Which pressure yields a density of 5.78 g/cm³ (within 0.02 g/cm³) for LaNbO4 (I4_1/a)? We answer with PET-MAD-S 1.6 calculations in UPET 0.3.1. The set of possible settings consists of 0, 3, 6 and 9 GPa and nothing in between.

The search begins at 6 GPa, which gives 6.11 g/cm³.

We know that pressure raises the density. With the current value too high, this points to 0 GPa, which yields 5.79 g/cm³.

We accept this result, since it falls within the tolerance around the target 5.78 g/cm³. The search ends after two runs.